### Tuning the volume per atom of Ni3Si (Cu3Au type) by varying the strain along [111] under uniaxial stress

Goal: the strain along [111] under uniaxial stress at which Ni3Si (Cu3Au type) has a volume per atom of 10.347 Å³, within 0.010 Å³. Calculations with PBEsol in Quantum ESPRESSO. Settings other than -1.6, -0.8, 0, +0.8 and +1.6 % cannot be run.

Run 1, at 0 %, gives 10.366 Å³.

Because stretching a crystal usually gives it more volume and the current value is too high, -0.8 % is tried next. It gives 10.314 Å³.

No match. The target of 10.347 Å³ sits between the results for the adjacent settings -0.8 % and 0 %, both outside tolerance. 0 % is closest with 10.366 Å³. A straight line between the two results meets the target at roughly -0.29 %.